## Which of the single layers has the wanted electron affinity?

The question is which of 10 single layers has an electron affinity of 4.37 eV, within 0.04 eV. It is answered by calculating the electron affinity of the candidates one by one, with optB88-vdW in SIESTA. Before these calculations, the crystal structures had been relaxed with r2SCAN+D3(BJ).

For each candidate, the band gap has been calculated before. The values are as follows.

| candidate | band gap (eV) |
|---|---|
| ZrHf3Se8 | 0.69 |
| AsPO4 | 4.49 |
| BiSbTe2Se | 0.80 |
| Nb2SeS3Br4 | 1.45 |
| WMoS4 | 1.70 |
| HfSeS | 0.92 |
| PtSn2S6 | 1.48 |
| AlSe | 1.79 |
| MoSe2 | 1.48 |
| Bi2Se3 | 1.26 |

From earlier results it is known that, for single layers, the electron affinity is mostly smaller when the band gap is larger. This rule, which is limited to single layers, is followed here.

The search is started with BiSbTe2Se. Its electron affinity comes out as 4.54 eV.

This result is too high, so a crystal with a larger band gap is chosen next: Bi2Se3, whose band gap is 1.26 eV. It gives 4.50 eV.

The result lies above the target. For this reason PtSn2S6 is taken next, as its band gap is larger (1.48 eV). A value of 4.93 eV is obtained.

With PtSn2S6, the search has moved away from the target, contrary to the rule of thumb. Band gap is thus only a rough guide, and further candidates are tried. A larger band gap should bring the value down, so AlSe is chosen, with 1.79 eV. Its result is 3.43 eV.

If a straight line is drawn through the last two results, the target is expected at a band gap of about 1.60 eV. The closest candidate left is WMoS4 (1.70 eV), for which 4.39 eV is obtained.

This result lies within the tolerance, and the search among the crystals is stopped here after five runs.